**Picking a crystal from crystals of space group P-6m2 by its Fermi velocity**

We search 12 crystals of space group P-6m2 for a Fermi velocity of 5.0 ×10⁵ m/s, within 0.1 ×10⁵ m/s, running LDA in VASP for one candidate at a time. The crystal structures had been relaxed with PBEsol before these calculations.

Here are the candidates with their known mean atomic masses:

```
candidate	mean atomic mass (u)
CrWN2	66.0
TiNbN2	42.2
Co3Cu	60.1
Co3Ag	71.2
Co2PBr	57.2
Ni2BiAs	100.3
Ni2SbAs	78.5
Co3Ir	92.3
TaWN2	98.2
HfNbN2	74.9
Re3N	143.2
HfTaN2	96.9
```

We choose candidates with one rule in mind: in earlier results for crystals of space group P-6m2, those with a higher mean atomic mass mostly had a higher Fermi velocity. The calculation for TiNbN2, our first candidate, gives a Fermi velocity of 3.7 ×10⁵ m/s. The result is below the target, which points to a crystal with a higher mean atomic mass. For CrWN2, with a mean atomic mass of 66.0 u, the value obtained is 3.5 ×10⁵ m/s. Contrary to the rule of thumb, CrWN2 takes us further from the target. The mean atomic mass is clearly not the only factor, and we continue. Because the result is too low, Co3Ir is calculated next. Its mean atomic mass of 92.3 u is higher, and it yields 2.6 ×10⁵ m/s. Co3Ir does not follow the rule of thumb: its result lies further from the target. Other things besides the mean atomic mass matter, and the search continues. Because the result is too low, Re3N is calculated next. Its mean atomic mass of 143.2 u is higher, and it yields 6.0 ×10⁵ m/s. The last value is too high. A lower mean atomic mass points to Ni2BiAs, at 100.3 u, which gives 5.6 ×10⁵ m/s. That result is too high, so a crystal with a lower mean atomic mass comes next: HfTaN2, whose mean atomic mass is 96.9 u. It gives 5.0 ×10⁵ m/s. That matches the target within the tolerance. This crystal is the one we were looking for.